# Which of the crystals that contain nitrogen has the wanted Debye temperature

Let's find which of 11 crystals that contain nitrogen reaches a Debye temperature of 522.86 K, within 10.00 K. The Debye temperature of each candidate comes from PBEsol in VASP, one at a time.

For each candidate the mean atomic mass is already available, as listed below.

| candidate | structure | mean atomic mass (u) |
|---|---|---|
| TiCrN | P3m1 | 37.96 |
| Sc2AlGaN4 | R3m | 30.33 |
| TiTaN2 | P-3m1 | 64.21 |
| AlGa2P2N | I-4m2 | 40.40 |
| Al2InAsN2 | I-4m2 | 45.29 |
| TiWN | P4/nmm | 81.90 |
| AlSnBrN2 | I-4m2 | 50.72 |
| Lu2ScInN4 | I-4m2 | 70.72 |
| TiZnN2 | I-42d | 35.32 |
| Al3AsPN | Imm2 | 33.47 |
| Si3N4 | Fd-3m | 20.04 |

We can lean on what is known for crystals that contain nitrogen. There, those with a higher mean atomic mass have mostly shown a lower Debye temperature, and this guides the choice.

Let's begin with TiTaN2. Its Debye temperature is 689.20 K. Too high. We go to a higher mean atomic mass and take TiWN, whose mean atomic mass is 81.90 u. That gives 452.05 K. A straight line through the last two results puts the target at a mean atomic mass of about 76.62 u. Of the crystals left, Lu2ScInN4 comes nearest with 70.72 u, and it gives 527.47 K. So this crystal is the match, and the search ends after three runs.